This memo tracks a search on FeNi (R-3m). The biaxial strain in the (0001) plane is varied until the strain normal to the plane is 0.85 % within 0.08 %. All runs use PBE in VASP. The calculations cover -1.6, -0.8, +0.8 and +1.6 %. No other settings are available.

First run, at +1.6 %: -0.86 %. The value so far is too low. Since a crystal that is stretched in a plane usually gets thinner across it, the next setting is +0.8 %. It gives -0.42 %.

The last two points, joined by a straight line, hit the target near -1.51 %. Next run: -1.6 %. Result: 0.83 %. The result is close enough to 0.85 %. The search ends here, after three runs.

The table gives every run described above, in order of execution.

```
strain (%)  normal strain (%)
1.6                     -0.86
0.8                     -0.42
-1.6                     0.83
```